Crystals of space group Pm that contain sulfur: search for a set Young's modulus

Which of 10 crystals of space group Pm that contain sulfur had a Young's modulus of 53.6 GPa, to within 2.0 GPa, was determined by calculating one candidate at a time with Stillinger-Weber in LAMMPS 22 Jul 2025.

The mean nearest-neighbour distance of each candidate was known from earlier calculations and is listed in the table below.

```
candidate,mean nearest-neighbour distance (Å)
Zn3Cd2HgS6,2.401
Cd4TeSe2S,2.599
Zn2CdHgSeS3,2.422
Zn3Hg2TeSe2S2,2.461
Zn4TeSe2S,2.435
ZnHg3TeSe2S,2.539
Zn8Cd2TeSe4S5,2.409
Zn2Hg2Se3S,2.451
Zn2Hg2Te3S,2.570
Hg4TeSe2S,2.604
```

Earlier results for crystals of space group Pm that contain sulfur had shown that those with a larger mean nearest-neighbour distance mostly had a lower Young's modulus. This guided the choice of candidates. Calculation began with Zn2Hg2Se3S, whose Young's modulus came out at 68.1 GPa. A result that high called for a larger mean nearest-neighbour distance. The next candidate, ZnHg3TeSe2S, with a mean nearest-neighbour distance of 2.539 Å, gave 54.2 GPa. This was the crystal that had been looked for, and the search ended.